At which share of Ba replaced by Sr does the Young's modulus of BaLiP (P6_3/mmc) reach 78.2 GPa, within 0.9 GPa? We answer this with calculations using PBEsol in VASP. Runs are available at 0, 25, 50, 75 and 100 % and at no other settings.

The first run, at 50 %, gives 81.2 GPa. The value is above the target, but a single run does not show the direction. A second run at 25 % gives 77.9 GPa. That result is close enough to 78.2 GPa, and we can stop.